Which of 9 crystals of two elements has a band gap of 1.9 eV, within 0.2 eV? To find out, the band gap is calculated with PBE+D4 in VASP 6.6.1, one candidate at a time. What is known beforehand is the mean atomic mass of each crystal, listed in the table below.

```
candidate,structure,mean atomic mass (u)
SiO2,I4/mmm,20.0
BN,P6_3/mmc,12.4
NiSi2,fluorite,38.3
WC,WC type,97.9
MgSe,rock salt,51.6
AlN,zinc blende,20.5
SnSe2,R3m,92.2
As2Se,I4_1/amd,76.3
BN,zinc blende,12.4
```

Earlier results for crystals of two elements offer a useful guide: among them, a higher mean atomic mass mostly goes with a smaller band gap. That pattern shapes the choice of which candidate to try.

The search starts with WC, which gives 0.0 eV. Since the value is below the target, the search moves to a crystal with a lower mean atomic mass, namely As2Se (76.3 u), which gives 0.0 eV. The value lies below the target. A lower mean atomic mass is needed, and MgSe, with 51.6 u, gives 1.8 eV. That is within the tolerance, so this crystal is the one the search was looking for, found after three runs.